To find the share of Se replaced by Te giving As2Se3 (single layer) a lattice parameter a of 4.177 Å (tolerance 0.004 Å), a series of PET-OMAD-S calculations was carried out in UPET. Runs can be carried out at 0, 16.7, 50 and 100 %, and nowhere in between.

The first run, at 0 %, gives 4.092 Å. With the first result too low at an end of the range, only one side of the settings was left to try. Setting 16.7 % came next and yielded 4.103 Å. Still short of the target, though in the right direction. Going further, to 50 %, gives 4.139 Å. A linear estimate from the last two runs puts the target at roughly 85 %. The closest setting available is 100 %, and it gives 4.176 Å. This lies within the tolerance, so the search ends here.